The task is to find, among 9 crystals that contain calcium, a crystal whose formation energy is −1.066 eV/atom. A deviation of 0.100 eV/atom is allowed. The calculations use PBE in VASP 6.6.1, one crystal after another.

Each candidate's volume per atom is known from earlier calculations and is shown in the table.

```json
[
  {"candidate": "CaZrSi2As2", "structure": "Imm2", "volume per atom (Å³)": 20.8},
  {"candidate": "Ca2ErGa7Fe2", "structure": "R-3m", "volume per atom (Å³)": 18.4},
  {"candidate": "CaVPd", "structure": "Pbcm", "volume per atom (Å³)": 21.1},
  {"candidate": "SrCaTiNbO6", "structure": "F-43m", "volume per atom (Å³)": 12.6},
  {"candidate": "CaLi3MnN3", "structure": "R-3", "volume per atom (Å³)": 10.9},
  {"candidate": "Ca2Ir2S5O", "structure": "Amm2", "volume per atom (Å³)": 18.0},
  {"candidate": "Ca2ZrHfO6", "structure": "P4mm", "volume per atom (Å³)": 14.3},
  {"candidate": "Ca2MnHgO4", "structure": "P4/mmm", "volume per atom (Å³)": 16.6},
  {"candidate": "Ca3Hg3As2P", "structure": "P-6", "volume per atom (Å³)": 24.4}
]
```

Among crystals that contain calcium, a larger volume per atom mostly goes with a higher formation energy. This is known from earlier results, and it guides our choice. The search begins with Ca2MnHgO4, which gives −2.042 eV/atom. The value falls short of the target. Next is CaZrSi2As2, with a larger volume per atom, namely 20.8 Å³. The calculation gives −0.326 eV/atom. The last two results define a straight line. On it, the target falls at a volume per atom of about 19.0 Å³. Ca2ErGa7Fe2 comes closest, with 18.4 Å³, and gives −0.338 eV/atom. The value is above the target. The next candidate should have a smaller volume per atom. We take Ca2Ir2S5O, whose volume per atom is 18.0 Å³. The result is −1.017 eV/atom. This crystal is the one we were looking for.